Searching films with (100) faces for a chosen ionisation energy

We ask which of 10 films with (100) faces has an ionisation energy of 5.334 eV, within 0.100 eV. The ionisation energy is calculated with PBE in GPAW, one candidate at a time. The mean nearest-neighbour distance of every candidate is already known from earlier calculations and is collected below.

| candidate | crystal structure | film | mean nearest-neighbour distance (Å) |
|---|---|---|---|
| Al4GaAs5(100) | Imm2 | 4.1 Å | 2.419 |
| TiO2(100) | rutile | 11.6 Å | 1.889 |
| NaAuO2(100) | C2/m | 8.9 Å | 2.144 |
| Cs2Se3(100) | Cmc2_1 | 16.2 Å | 2.883 |
| In5As2P3(100) | Imm2 | 4.3 Å | 2.538 |
| K4NaCl5(100) | C2/m | 12.8 Å | 2.968 |
| HfO2(100) | Pca2_1 | 5.3 Å | 2.005 |
| TiSiO4(100) | Pmn2_1 | 8.5 Å | 1.745 |
| Sc2GeTe2Se2(100) | Imm2 | 8.6 Å | 2.678 |
| TeO3(100) | Pnma | 7.9 Å | 1.886 |

Earlier results give a useful pointer here: among films with (100) faces, those with a larger mean nearest-neighbour distance tend, in most cases, to have a lower ionisation energy.

For TiO2(100), the first candidate, the calculated ionisation energy is 7.618 eV. As the value is too high, the next candidate should have a larger mean nearest-neighbour distance. For Sc2GeTe2Se2(100), with 2.678 Å, the calculation gives 4.626 eV. A straight line through the last two results puts the target at a mean nearest-neighbour distance of about 2.491 Å. Among the remaining candidates, In5As2P3(100) comes nearest, at 2.538 Å, and it gives 5.272 eV. This crystal is therefore the one being looked for, and the search stops.